Among 11 crystals of space group R-3m, one with a Debye temperature of 546.1 K, within 20.0 K, is sought. Candidates are calculated one at a time with PET-OMAD-S in UPET.

The table lists the mean nearest-neighbour distance of each candidate, as obtained in earlier calculations.

```
candidate   mean nearest-neighbour distance (Å)
CdPbSe2                                  2.8842
LiYS2                                    2.6921
YSc3As4                                  2.7356
MgHfBi2                                  2.9800
ScAl2BiN4                                2.1590
SiGe                                     2.3720
TiMoN2                                   2.1033
Nb5Al2C3                                 2.3095
ScAlP2                                   2.5501
MgHfSb2                                  2.9073
Mg2GaIn3O8                               2.0458
```

In earlier results for crystals of space group R-3m, the Debye temperature is mostly lower where the mean nearest-neighbour distance is larger. Candidates are chosen accordingly.

1. For SiGe, the first candidate, the Debye temperature is 406.1 K.
2. This is too low, so a crystal with a smaller mean nearest-neighbour distance comes next: TiMoN2, with 2.1033 Å. It gives 624.3 K.
3. A straight line through the last two results puts the target at a mean nearest-neighbour distance of about 2.1996 Å. Of those left, ScAl2BiN4 comes nearest (2.1590 Å) and gives 614.0 K.
4. To bring the value down, Nb5Al2C3 with a larger mean nearest-neighbour distance (2.3095 Å) is calculated next: 559.4 K.

The result is within the tolerance, and this crystal is the one sought.